For ZnHgTeSe (P2), the biaxial strain in the (001) plane that brings the volume per atom to 24.91 Å³ within 0.08 Å³ was sought through calculations with PBEsol in VASP 6.6.1. Runs are restricted to the settings -3, -1.5, 0, +1.5 and +3 %.

The calculation at -1.5 %, the first of the series, gave 24.74 Å³. The result up to this point was too low. This, together with the fact that stretching a crystal usually gives it more volume, led to +1.5 % being calculated next, and 25.50 Å³ was obtained. The results at -1.5 % and +1.5 % bracket the target. At 0 %, between them, 25.12 Å³ was obtained. No setting was found to meet the target. Results for -1.5 % and 0 %, which are adjacent among the available settings, enclose 24.91 Å³, yet both lie outside the tolerance. Linear interpolation places the target near -0.8 %. The closest result, 24.74 Å³, was obtained for -1.5 %.